**Matching a wanted minimum direct gap across crystals that contain selenium**

Sought among 13 crystals that contain selenium: a minimum direct gap of 2.809 eV, within 0.100 eV. Candidates are calculated one at a time with HSE06 in VASP.

Earlier calculations give the formation energy of each candidate:

| candidate | formation energy (eV/atom) |
|---|---|
| CaCu2Se2 (P-3m1) | -1.0420 |
| La2SeNF (C2/m) | -2.6293 |
| MgSnPbSe3 (P3m1) | -0.7578 |
| Cu2HgSnSe4 (I-4) | -0.3895 |
| MgZn3Se4 (Cm) | -0.9950 |
| Zn4CdSe3S2 (I-4m2) | -0.8539 |
| NbAu3Te3Se (R3m) | -0.3807 |
| Ba5TeSe4 (I4/m) | -2.2379 |
| Ag2HgSiTeSe3 (Cm) | -0.3195 |
| NaAsSe2 (R3m) | -0.5026 |
| LiMg2AlSe4 (I-42m) | -1.3299 |
| InCuSe2 (I-42d) | -0.6010 |
| ScAgSeS (R3m) | -1.3168 |

Among crystals that contain selenium, those with a higher formation energy have mostly had a smaller minimum direct gap in earlier results, which guides the search.

First candidate: NaAsSe2, 1.787 eV. Below the target, so a lower formation energy is tried next. ScAgSeS, at -1.3168 eV/atom, gives 2.748 eV. Close enough to 2.809 eV, so this is the crystal sought.